**Required strain along [11-20] under uniaxial stress for a target density in VSi2 (P6_422)**

The density of VSi2 (P6_422) depends on the strain along [11-20] under uniaxial stress. Target: 4.61 g/cm³, tolerance 0.01 g/cm³. Each run is a PBE calculation in SIESTA 5.4.2. The run grid is fixed at -2.4, -1.6, -0.8 and 0 %. Points between these settings cannot be run.

First run, at -0.8 %: 4.64 g/cm³.

The last result was too high. The next step follows because stretching a crystal usually lowers its density. It is 0 %, which gives 4.61 g/cm³.

The target was 4.61 g/cm³. This result is within the tolerance, so the search stops.